## Search over biaxial strain in the (0001) plane for a given minimum direct gap in ScAlN2 (P3m1)

For ScAlN2 (P3m1), the biaxial strain in the (0001) plane that gives a minimum direct gap of 2.73 eV, within 0.02 eV, is sought here with PBEsol in VASP 6.6.1. Calculations can be carried out only at the following settings: -4.5, -3, -1.5 and 0 %.

At 0 %, the first run gives 3.22 eV. With the first run at the end of the available range and its result too high, all remaining candidates lie on one side. -3 % is tried next and gives 2.88 eV. A straight line through the last two runs reaches the target at about -4.3 %. The nearest available setting is -4.5 %, which gives 2.74 eV. Here the result falls within the tolerance, which concludes the search.